We search for the biaxial strain in the (001) plane that gives Zn3CdTe2S2 (P-4m2) an in-plane stress of 1.6 GPa within 0.2 GPa. The in-plane stress is calculated with Stillinger-Weber in LAMMPS. Only the settings -1.6, -0.8, +0.8 and +1.6 % are available for calculation.

Run 1 is at +0.8 % and gives 0.8 GPa.

The search has so far given a value that is too low. We used the fact that more stretching needs more tensile stress to choose the next setting. That setting is +1.6 %. The result is 1.5 GPa. This result matches the target of 1.6 GPa within the tolerance. The search ends here, after two runs.